For Ag2AuBi2 (Cmce), the pressure is varied until the mean nearest-neighbour distance comes to 2.844 Å within 0.001 Å. Runs use UPET 0.3.1 with PET-OMAD-S. Each run must use one of the following settings: 0, 0.5, 1 and 2 GPa.

A first run at 0 GPa yields 2.868 Å. So far the value is too high. Given that pressure usually brings the atoms closer together, 1 GPa is run next and produces 2.856 Å. A straight line through the last two runs reaches the target at about 2.00 GPa. The nearest available setting, 2 GPa, gives 2.844 Å. This is within the tolerance, so the search ends.